### Density of Hf4N3 (I4/mmm) as a function of strain along [001] under uniaxial stress

The aim is to find the strain along [001] under uniaxial stress at which the density of Hf4N3 (I4/mmm) reaches 13.47 g/cm³, within 0.01 g/cm³. This is determined by calculations with PET-OMat-S in UPET 0.3.1. Runs are restricted to the settings -1.5, -0.75, 0, +0.75 and +1.5 %.

A first calculation at 0 % gives a value of 13.51 g/cm³. At this stage the result was too high. It is known that stretching a crystal usually lowers its density. Accordingly, the search moved to +0.75 %, where the calculated value was 13.46 g/cm³. This satisfies the tolerance. In total the search comprised two runs.